### Selection of a crystal with a target maximum zone-centre phonon frequency without LO shift from crystals of space group Pmmm

The target is a maximum zone-centre phonon frequency without LO shift of 367 cm⁻¹, within 9 cm⁻¹, among 12 crystals of space group Pmmm. The maximum zone-centre phonon frequency without LO shift is obtained for one candidate at a time from PET-OMAD-S calculations in UPET.

The bulk modulus of each candidate is known from earlier calculations and is listed below.

\begin{tabular}{lr}
\hline
candidate & bulk modulus (GPa) \\
\hline
HfTi2NbSi4 & 138.0 \\
Pb4Se3S & 48.8 \\
TiNbAl12W2 & 127.5 \\
Ca6As2Br3Cl3 & 39.2 \\
Ag3AuPd3Sb & 142.5 \\
HfPdWSi & 194.4 \\
GaCdPd10As2 & 164.1 \\
CsGeI2Cl & 20.8 \\
GaCdCu & 78.0 \\
Nb3Al5 & 128.8 \\
HfNb3Si4 & 155.6 \\
HfWSiC & 194.2 \\
\hline
\end{tabular}

In earlier results for crystals of space group Pmmm, the bulk modulus and the maximum zone-centre phonon frequency without LO shift mostly rise together: a higher bulk modulus goes with a higher maximum zone-centre phonon frequency without LO shift. This is used to select candidates.

1. For HfNb3Si4, the first candidate, the calculated maximum zone-centre phonon frequency without LO shift is 388 cm⁻¹.
2. The result lies above the target. Moving to a lower bulk modulus, the next candidate is HfTi2NbSi4, at 138.0 GPa, and it gives 384 cm⁻¹.
3. A straight line through the last two results puts the target at a bulk modulus of about 63.2 GPa. Of the remaining candidates, Pb4Se3S comes nearest (48.8 GPa), and it gives 169 cm⁻¹.
4. A straight line through the last two results puts the target at a bulk modulus of about 130.9 GPa. Nb3Al5 comes nearest among those left, at 128.8 GPa. It gives 358 cm⁻¹.

This crystal is therefore the one sought, and the search ends.